Calculations with PBE in the unnamed code are used to find the share of Ti replaced by Hf at which the lattice parameter c of Ti5Ta3Si8 (Pmm2) comes to 8.94 Å, to within 0.04 Å. Calculations are available only at 0, 20, 60, 80 and 100 %.

The search begins at 20 %, where the result is 9.31 Å.

This is above the target. As a single run does not show which direction to take, a second run is made at 60 %. It gives 9.57 Å.

Since the previous step took the result further from the target, a setting on the other side is tried next. At 0 %, the result is 8.94 Å.

This satisfies the tolerance. The search therefore ends, having required three runs in total.

The table below summarises every run described above, in the sequence in which it was performed.

```
share replaced (%)  c (Å)
20                   9.31
60                   9.57
0                    8.94
```